## Finding the strain along [111] under uniaxial stress at which BP (zinc blende) reaches a target minimum direct gap

Target: a minimum direct gap of 3.16 eV for BP (zinc blende), within 0.04 eV. Setting to vary: strain along [111] under uniaxial stress. Each value is calculated with LDA in ABINIT. Only -4.5, -3, -1.5 and 0 % can be used as settings.

The search begins at −3 %, where the value is 3.09 eV. That is below the target. A single run cannot tell the direction, so we also try 0 %. It gives 3.44 eV. The target lies between the results at −3 % and 0 %. So the next run is at −1.5 %, between the two. It gives 3.27 eV. Result: no setting works. −3 % and −1.5 % sit next to each other and bracket 3.16 eV. Neither is close enough. The nearest is −3 % at 3.09 eV. Interpolating linearly between them gives about −2.4 %.